Which pressure gives HfSeS (P3m1) a maximum zone-centre phonon frequency without LO shift of 306.24 cm⁻¹, within 0.50 cm⁻¹? We address this with PBE+D3(BJ) calculations in GPAW 26.7.0. Calculations are available only at 0, 0.5, 1 and 2 GPa.

We start at 0 GPa. This gives 304.88 cm⁻¹.

The opening run, at an extreme setting, returns too low a value. This leaves settings on one side only. With 0.5 GPa, the result is 307.18 cm⁻¹.

The target of 306.24 cm⁻¹ lies between the results for 0 GPa and 0.5 GPa. These are neighbouring settings. Neither result lies within the tolerance. The closest is 0.5 GPa, with 307.18 cm⁻¹. Linear interpolation reaches the target at about 0.30 GPa.